**A search over crystals that contain aluminium for a given band gap**

We search 13 crystals that contain aluminium for one whose band gap equals 1.24 eV within 0.07 eV. Each candidate requires a calculation with r2SCAN+D3(BJ), carried out in VASP 6.6.1. The calculations use structures that had previously been relaxed with PBE. The following table gives the known mean atomic mass of every candidate.

```json
[
  {"candidate": "Al2Ga3InN6 (Cm)", "mean atomic mass (u)": 38},
  {"candidate": "AlGaIn2P4 (P3m1)", "mean atomic mass (u)": 56},
  {"candidate": "AlGaIn2N4 (P3m1)", "mean atomic mass (u)": 48},
  {"candidate": "AlGa3InN5 (Imm2)", "mean atomic mass (u)": 42},
  {"candidate": "InAlN2 (P4/mmm)", "mean atomic mass (u)": 42},
  {"candidate": "AlIn2AsP2 (P3m1)", "mean atomic mass (u)": 66},
  {"candidate": "AlGaIn2Sb4 (P3m1)", "mean atomic mass (u)": 102},
  {"candidate": "AlGa3As2P2 (Pmm2)", "mean atomic mass (u)": 56},
  {"candidate": "Al2BAsN4 (Pm)", "mean atomic mass (u)": 24},
  {"candidate": "Al2Ga3Sb5 (I-4m2)", "mean atomic mass (u)": 87},
  {"candidate": "AlGaIn2As4 (P3m1)", "mean atomic mass (u)": 78},
  {"candidate": "Al3Ga3BiSb3As2 (Cm)", "mean atomic mass (u)": 85},
  {"candidate": "Al4GaAs5 (I-4)", "mean atomic mass (u)": 55}
]
```

The choice is guided by earlier results for crystals that contain aluminium, which show that those with a higher mean atomic mass mostly have a smaller band gap.

The calculation for Al2Ga3Sb5, the first candidate, yields 0.61 eV. The value is below the target, which points to a lower mean atomic mass. Accordingly, AlIn2AsP2 (mean atomic mass 66 u) is calculated and gives 1.28 eV. This agrees with the target of 1.24 eV within the tolerance, which identifies the crystal sought after two runs.